The aim is to find which of 10 crystals of space group I4_1/amd has a density of 8.386 g/cm³, within 0.700 g/cm³. The density is calculated with PBEsol in VASP, one candidate at a time. Each candidate's mean atomic mass, which is already available, is given in the table below.

```
candidate  mean atomic mass (u)
Ir                       192.22
Nb                        92.91
Mg                        24.30
KLaSe2                    83.99
Mo                        95.95
As2Se                     76.27
Pt                       195.08
C                         12.01
MgH2                       8.77
Ga                        69.72
```

In earlier results for crystals of space group I4_1/amd, candidates with a higher mean atomic mass have mostly had a higher density. This is used here to narrow the choice.

1. We begin with As2Se, for which the calculation gives 6.017 g/cm³.
2. As the result falls short of the target, we turn to a crystal with a higher mean atomic mass, namely Mo (95.95 u), which yields 9.733 g/cm³.
3. A straight line through the last two results puts the target at a mean atomic mass of about 88.82 u. Of the candidates left, Nb (92.91 u) comes nearest, and it gave 8.371 g/cm³.

With a result of 8.371 g/cm³, Nb meets the target of 8.386 g/cm³. The search took three runs.